Goal: among 11 crystals of space group Amm2 that contain silicon, find one with a transverse speed of sound of 3.74 km/s, within 0.10 km/s. Transverse speed of sound is calculated one candidate at a time with PBEsol in the unnamed code. Available beforehand: mean atomic mass for every candidate.

| candidate | mean atomic mass (u) |
|---|---|
| V2Si3Ge | 43.13 |
| Ti3Ta3Si4 | 79.88 |
| La2InSi | 105.18 |
| Pd5PtSi3 | 90.16 |
| Ti3Nb3Si4 | 53.47 |
| Mo2Si3Ge | 58.13 |
| WMoSi2Ge2 | 80.20 |
| ZrHfTi2Si8 | 49.18 |
| VWSi2Ge2 | 72.70 |
| Ti3Mo3Si4 | 54.38 |
| La2SiGe | 94.63 |

Earlier results on crystals of space group Amm2 that contain silicon show a trend: where mean atomic mass is higher, transverse speed of sound is mostly lower. Candidates are chosen with this in mind. First candidate: Pd5PtSi3. Transverse speed of sound: 2.39 km/s. This lies below the target. A crystal with a lower mean atomic mass is tried next: Mo2Si3Ge, at 58.13 u. The result is 5.04 km/s. Linear estimate: mean atomic mass near 73.84 u. VWSi2Ge2, at 72.70 u, is nearest among those left and gives 4.16 km/s. A straight line through the last two results puts the target at a mean atomic mass of about 79.65 u. Closest remaining: Ti3Ta3Si4 (79.88 u), giving 3.72 km/s. The result is close enough to 3.74 km/s, so this crystal is the one. Search finished.